Crystals of space group Amm2 screened for a given shear modulus

This search looked among 11 crystals of space group Amm2 for one with a shear modulus of 22 GPa, within 1 GPa, calculating one candidate after another with Stillinger-Weber in LAMMPS. The table below lists the volume per atom of each candidate, taken from earlier calculations.

```
candidate     volume per atom (Å³)
Hg4TeSe2S                   28.603
ZnCd3Te3Se                  30.899
Zn2Cd2Te2SeS                27.190
ZnCd3TeSe3                  27.889
Cd4Te2SeS                   29.933
Zn4Te2SeS                   24.911
Zn4TeSe3                    24.325
Zn7HgTe2Se6                 24.886
Cd4SeS3                     25.526
Cd4Te3Se                    32.330
Hg8Te6SeS                   31.767
```

For crystals of space group Amm2, a larger volume per atom had mostly gone with a lower shear modulus in earlier results, and this was used to decide which candidate to try.

The calculation for Zn7HgTe2Se6, taken first, gave 30 GPa. The value was above the target. A larger volume per atom was needed, and ZnCd3TeSe3, at 27.889 Å³, gave 29 GPa. Too high, so the search moved to a larger volume per atom, choosing ZnCd3Te3Se at 30.899 Å³. It gave 22 GPa. The target was met by ZnCd3Te3Se, at 22 GPa, after three runs.